### Which of the films with (110) faces that contain antimony has the required ionisation energy

The problem is to find which of 12 films with (110) faces that contain antimony has an ionisation energy of 4.87 eV, within 0.07 eV. The ionisation energy is calculated with PBEsol in VASP, for one candidate at a time. The table below lists the mean nearest-neighbour distance of the candidates, as obtained in earlier calculations.

```
candidate       crystal structure                     film  mean nearest-neighbour distance (Å)
In5Bi2Sb3(110)                  –  12 Å, Bi at the surface                                2.823
Li3Sb(110)                  Fm-3m                    9.2 Å                                2.702
Al2SbAs(110)                    –   8 Å, Sb at the surface                                2.481
In2SbAs(110)                    –   9 Å, As at the surface                                2.699
AlSb(110)             zinc blende                   17.5 Å                                2.663
ZnSnSbP(110)                    –    9 Å, P at the surface                                2.499
Ga2BiSb(110)                    –   9 Å, Bi at the surface                                2.653
K3Sb(110)                   Fm-3m                   11.9 Å                                3.507
YPtSb(110)           half-Heusler                    4.6 Å                                2.669
LiMgSb(110)          half-Heusler                    6.7 Å                                2.667
Ga2SbAs(110)                    –   9 Å, As at the surface                                2.524
Al2SbP(110)                     –    9 Å, P at the surface                                2.449
```

Since earlier results for films with (110) faces that contain antimony show that a larger mean nearest-neighbour distance mostly accompanies a lower ionisation energy, we let the mean nearest-neighbour distance guide the choice.

The first candidate is K3Sb(110). Its ionisation energy comes out as 2.67 eV. Too low a value calls for a smaller mean nearest-neighbour distance. The next candidate is Li3Sb(110), at 2.702 Å, and it yields 3.79 eV. As the result is too low, we proceed to Al2SbP(110), whose mean nearest-neighbour distance of 2.449 Å is smaller. The calculation gives 5.10 eV. A straight line through the last two results puts the target at a mean nearest-neighbour distance of about 2.493 Å. Of the remaining candidates, ZnSnSbP(110) comes nearest (2.499 Å), and it gives 4.89 eV. The result matches the target of 4.87 eV within the tolerance, so this is the crystal we were looking for.